This section searches 12 crystals that contain gallium for one whose Fermi velocity is 10.1 ×10⁵ m/s, within 0.2 ×10⁵ m/s. Each candidate is calculated separately with PBEsol in the unnamed plane-wave code.

The candidates and their volumes per atom, taken from earlier calculations, are as follows.

| candidate | volume per atom (Å³) |
|---|---|
| GaInP2 (R-3m) | 18.35 |
| GaMo2C (R3m) | 12.92 |
| Ga2PCl (R-3m) | 19.41 |
| Ti2GaMo (P4/mmm) | 15.34 |
| Nb2GaC (R3m) | 14.14 |
| V2GaC (R3m) | 11.57 |
| Ta2GaC (R3m) | 13.95 |
| Nb2GaC (R-3m) | 14.31 |
| AlGaCo2 (Heusler) | 11.33 |
| Mn3Ga (Fm-3m) | 11.60 |
| GaAgSn (R3m) | 20.58 |
| La2GaIn (P4/mmm) | 27.53 |

In selecting candidates, use was made of the observation that crystals that contain gallium with a larger volume per atom mostly have a higher Fermi velocity, according to earlier results.

Starting with Ta2GaC, the calculated value is 5.4 ×10⁵ m/s.

This result is too low, so a crystal with a larger volume per atom is taken next: GaAgSn, with 20.58 Å³. It gives 10.2 ×10⁵ m/s.

As the result lies within the tolerance, the search ended with this crystal.